# InS (P6_3/mmc): reaching a target electron affinity by varying the number of layers

At which number of layers does the electron affinity of InS (P6_3/mmc) reach 4.69 eV, within 0.02 eV? We answer this with calculations using PBE+D3(BJ) in VASP 6.6.1. Only a fixed set of settings is available. These are 1, 2, 3 and 4 layers.

The first setting tried is 1 layer. It yields 4.52 eV. The first run used the setting at one end of the range, and its result was too low. Only settings on one side of it are left. The next run uses 3 layers. It gives 4.78 eV. One result at 1 layer and one at 3 layers enclose the target. The next setting, 2 layers, lies between them. It gives 4.70 eV. The target of 4.69 eV is met at 2 layers, with 4.70 eV. In total we made three runs.